The question is at which strain along [110] under uniaxial stress the density of MgO (rock salt) reaches 3.518 g/cm³, within 0.004 g/cm³. Calculations with revTPSS in VASP 6.6.1 are used to answer it. No settings other than 0, +1.2, +2.4 and +3.6 % can be run.

The first setting tried is +2.4 %. It gives 3.490 g/cm³. Because stretching a crystal usually lowers its density, the search can respond to a value that is too low in a definite way. It continues with +1.2 %. That run gives 3.518 g/cm³. This result is within the tolerance. No further run is needed.